This search goes through 10 crystals that contain selenium looking for a mean nearest-neighbour distance of 2.50 Å (tolerance 0.02 Å). Each candidate is calculated on its own, using r2SCAN in VASP.

We already have the mean atomic mass for all candidates, listed here:

| candidate | structure | mean atomic mass (u) |
|---|---|---|
| CdAg2SnSe4 | Ama2 | 95 |
| Cd3SeS2 | P-3m1 | 80 |
| Sn2Te3Se | R-3m | 117 |
| CdCu2SnSe2S2 | Amm2 | 73 |
| TlAgSe | Pnma | 130 |
| Mg3ZnSe4 | P-43m | 57 |
| InCuSeS | Pmm2 | 72 |
| Na3BSeS2 | C2/c | 32 |
| Cd4TeSeS2 | Cm | 90 |
| Y2CdSe4 | spinel | 87 |

For crystals that contain selenium, past results show mean atomic mass and mean nearest-neighbour distance mostly rising together: a higher mean atomic mass, a larger mean nearest-neighbour distance. That steers the search.

Starting with Y2CdSe4: 2.73 Å. Too high, so we chose Mg3ZnSe4, with a lower mean atomic mass of 57 u. It gives 2.51 Å. This is the crystal we were looking for, found after two runs.